We searched for the biaxial strain in the (0001) plane that brings the mean nearest-neighbour distance of NbMoN2 (P-3m1) to 2.1624 Å within 0.0020 Å, calculating each setting with AM05 in SIESTA. Calculations are available only at -2, -1, 0, +1 and +2 %, so the answer is limited to these settings.

We started at 0 %, which gives 2.1771 Å. Given that stretching a crystal usually moves its atoms apart, a value that is too high points toward −2 %, and the run there gave 2.1611 Å. With this the target of 2.1624 Å is met within the tolerance, and the search is complete. To reach exactly 2.1624 Å, the interpolated setting would be about −1.84 %.